### Matching a required maximum gap near the Fermi level within point defects in crystals that contain magnesium

For 9 point defects in crystals that contain magnesium, the maximum gap near the Fermi level is computed one by one with HSE06 using the unnamed code, until a value of 1.66 eV within 0.10 eV is found.

The distance to the site's neighbours of each candidate is known from earlier calculations and is listed in the following table.

| candidate | crystal structure | defect | mean distance to neighbours (Å) |
|---|---|---|---|
| MgTiNi2Sb2 | I-42d | 6.25% Te | 2.827 |
| Mg2GaCuSe4 | I-42m | I-doped, cell of 40 atoms | 2.855 |
| MgAl2O4 | spinel | S-doped, cell of 56 atoms | 2.260 |
| MgCd5S6 | P3m1 | As-doped, cell of 36 atoms | 2.603 |
| Mg2PN3 | Cmc2_1 | 6.25% Sb | 2.401 |
| MgO2 | Pa-3 | Pb-doped, cell of 48 atoms | 2.431 |
| MgWO4 | P2/c | S-doped, cell of 24 atoms | 2.164 |
| Mg2CdSeS2 | Cmc2_1 | Au-doped, cell of 36 atoms | 2.569 |
| Mg2InSbN4 | Pmn2_1 | Ga-doped, cell of 64 atoms | 1.981 |

Earlier results for point defects in crystals that contain magnesium show that a larger distance to the site's neighbours mostly goes with a smaller maximum gap near the Fermi level. This is used to guide the choice of candidates.

A first calculation is made for S-doped MgAl2O4, giving 5.94 eV. The value exceeds the target. Next, I-doped Mg2GaCuSe4 is chosen for its larger distance to the site's neighbours (2.855 Å), and 1.48 eV is obtained. A straight line through the last two results puts the target at a distance to the site's neighbours of about 2.831 Å. Of the remaining candidates, MgTiNi2Sb2 with 6.25% Te comes nearest (2.827 Å) and gives 0.41 eV. For MgTiNi2Sb2 with 6.25% Te, the rule of thumb fails, as the result departs from the target. Other factors besides the distance to the site's neighbours must play a part, and the search proceeds. As the value lies below the target, As-doped MgCd5S6 is selected, having a smaller distance to the site's neighbours of 2.603 Å. It gives 1.69 eV. The search is ended here, since this crystal is the one sought. It was found after four runs.